Which of the 10 crystals of four elements reaches a longitudinal speed of sound of 2.09 km/s, within 0.06 km/s? We answer this by calculating candidates one at a time with SevenNet-l3i5 in SevenNet.

The following table lists the mean atomic mass of each candidate, known before the search.

| candidate | mean atomic mass (u) |
|---|---|
| Al6CoCu2Ag (P3m1) | 45.6 |
| Na2TaNbO6 (R3) | 41.6 |
| CaCdSi2O6 (C2/c) | 30.5 |
| La2YAl3O9 (P-3m1) | 39.4 |
| AlGa4InN6 (P3m1) | 42.1 |
| La3Al2RuO9 (P4/mmm) | 47.7 |
| NbWSiC (R3m) | 79.2 |
| Zn2GePbO6 (R3) | 50.7 |
| Co2Ni2Cu3Pd (Pmm2) | 66.5 |
| TaCuAg2Te4 (P-42m) | 121.3 |

Earlier results for crystals of four elements show that those with a higher mean atomic mass mostly have a lower longitudinal speed of sound. We use this to guide the choice of candidates.

Our first calculation was for AlGa4InN6. Its longitudinal speed of sound is 6.93 km/s. The result is above the target, which points to a crystal with a higher mean atomic mass. Next is TaCuAg2Te4 (121.3 u), giving 2.06 km/s. That matches the target of 2.09 km/s within the tolerance, and the search ends after two runs.